The task is to find the volume per atom that gives Zn (diamond) a pressure of 0.1 GPa within 0.1 GPa. Each run is a revPBE calculation in VASP. Calculations can only be done at 25.035, 26.078, 27.122, 28.164 and 29.208 Å³.

I started at 25.035 Å³, which gives 1.1 GPa.

So far the value is too high. The next setting follows from the fact that a smaller volume means a higher pressure, which points to 26.078 Å³. Its result is 0.1 GPa.

That result is within the tolerance of the target, which ends the search.